### Search over thickness of a hydrogen-capped film with (111) faces for a target minimum direct gap in Ge (diamond)

Search log for Ge (diamond): which thickness of a hydrogen-capped film with (111) faces gives a minimum direct gap of 0.692 eV, with a tolerance of 0.020 eV? Each point is a PBEsol calculation in GPAW. Runs can be done at 6.6, 9.9, 13.1 and 16.4 Å only.

Run 1, at 13.1 Å, comes out at 0.339 eV.

That is too low, and one run does not show which way to move, so a second run goes at 6.6 Å. It gives 0.682 eV.

This meets the tolerance. Search finished.